At which strain along [010] under uniaxial stress does the volume per atom of Zr2Hf3N5 (R-3m) come to 11.69 Å³, within 0.02 Å³? I answered this with PBE calculations in VASP. The settings are limited to -3, -1.5, 0, +1.5 and +3 %, so any run has to use one of them.

I began with a run at -1.5 % and got 11.77 Å³. At this point the result was too high. It is known that stretching a crystal usually gives it more volume, and that told me which side to search on. The next setting was -3 %, with a result of 11.69 Å³. With 11.69 Å³ at -3 %, the target of 11.69 Å³ is met. The search took two runs.